Going through crystals that contain aluminium to match a longitudinal speed of sound

We're looking through 16 crystals that contain aluminium for a longitudinal speed of sound of 8.2 km/s, with a tolerance of 0.2 km/s. The longitudinal speed of sound of each candidate is calculated with PBEsol in VASP as we go. The table below lists the mean nearest-neighbour distance of each candidate, known from earlier calculations.

```
candidate	structure	mean nearest-neighbour distance (Å)
AlB2Sb2As	P3m1	2.2360
Al3InSb4	P-43m	2.6939
Al2CS	I-42d	2.0596
Al3As2P	I-4m2	2.4200
Al2GaInSb2As2	Pm	2.5348
AlCo	P2_13	2.3607
Al4GaP5	Imm2	2.3648
Mg2AlAgS4	I-42m	2.3377
TiTaAl6	Cmmm	2.6957
ScAl2GaN4	P3m1	1.9260
AlB4As4N	R3m	1.9510
Al3FeNi2	P-3m1	2.4465
NbAl3Ni2	P4/mmm	2.5311
Al4Sb2AsP	Pmm2	2.4884
AlP	rock salt	2.5178
Sc3AlN4	Imm2	2.0452
```

Here is what guides the choice: among crystals that contain aluminium, a larger mean nearest-neighbour distance mostly goes with a lower longitudinal speed of sound, going by earlier results. First up is NbAl3Ni2, at 6.8 km/s. This undershoots. The search turns to Mg2AlAgS4, whose mean nearest-neighbour distance is smaller at 2.3377 Å. The result is 5.5 km/s. That didn't go as expected. With Mg2AlAgS4 we landed further from the target, so clearly the mean nearest-neighbour distance isn't all that matters. Since the result is below the target, I picked ScAl2GaN4, whose mean nearest-neighbour distance is smaller, at 1.9260 Å. It came out at 8.3 km/s. This is the crystal that meets 8.2 km/s, and we stop.